Finding the biaxial strain in the (010) plane that gives ZnCdW2O8 (P2) a chosen effective electron mass

Using PBEsol in VASP, we look for the biaxial strain in the (010) plane at which ZnCdW2O8 (P2) has an effective electron mass of 1.94 mₑ, give or take 0.02 mₑ. Calculations are available only at the following settings: -3, -1.5, +1.5 and +3 %.

The first run, at +1.5 %, gives 1.89 mₑ. The result lies below the target. A second run at -1.5 % is needed to find the direction, and it gives 1.61 mₑ. The direction was wrong, so we go to the other side, to +3 %, and obtain 1.94 mₑ. With that, the target is reached within the tolerance and the workflow stops.

Here is the full list of runs, kept in the same order as they were made.

| strain (%) | electron mass (mₑ) |
|---|---|
| 1.5 | 1.89 |
| -1.5 | 1.61 |
| 3 | 1.94 |